**Finding a crystal with a set minimum direct gap among crystals of four elements**

Among 10 crystals of four elements, we look for one with a minimum direct gap of 3.225 eV, to within 0.100 eV. Calculations use HSE06@PBE in GPAW, one candidate per run. Before these calculations, the structures were relaxed with r2SCAN.

The table below gives the known mean atomic mass of every candidate.

| candidate | mean atomic mass (u) |
|---|---|
| AlGa4InP6 (P3m1) | 51 |
| Mg2CdSe2S (Cmc2_1) | 59 |
| AlGa3In2P6 (P3m1) | 54 |
| KNaH4N2 (Pm) | 12 |
| Y2GaInS6 (P-6m2) | 55 |
| Si2GeSnO8 (Pm) | 31 |
| Rb2IBrO6 (R3m) | 47 |
| K4HfCS6 (Imm2) | 45 |
| HfSnS3O (Cm) | 68 |
| LaYH6O6 (P-6) | 24 |

The choice is guided by earlier results for crystals of four elements, where a higher mean atomic mass mostly went along with a smaller minimum direct gap. We start with Mg2CdSe2S. Its minimum direct gap comes out as 3.044 eV. Because the result is too low, Y2GaInS6 is calculated next. Its mean atomic mass of 55 u is lower, and it yields 1.262 eV. This step, to Y2GaInS6, went against the expected trend and away from the target. So the mean atomic mass is only part of the picture, and the search continues. Because the result is too low, Si2GeSnO8 is calculated next. Its mean atomic mass of 31 u is lower, and it yields 4.303 eV. The linear estimate from the last two results points to a mean atomic mass near 40 u. The nearest remaining crystal is K4HfCS6 (45 u), which gives 3.180 eV. The value is within the tolerance, so the search ends with this crystal after four runs.